# Determination of the pressure at which Sc2SeO2 (I4/mmm) attains a prescribed density

The task is to find the pressure at which the density of Sc2SeO2 (I4/mmm) reaches 4.95 g/cm³, within 0.02 g/cm³. This is answered by calculations with PBEsol in VASP. Calculations can be carried out only at the following settings: 0, 3, 6 and 9 GPa.

The first run, at 0 GPa, gives 4.61 g/cm³. It is known that pressure raises the density. As the value so far is too low, the next setting lies on the side this indicates, and the run at 6 GPa gives 4.85 g/cm³. Drawing a straight line through the last two points puts the target near 8.5 GPa. The next run is therefore made at 9 GPa, the nearest available setting, and gives 4.96 g/cm³. The target is thus met within the tolerance, and the search concludes after three runs.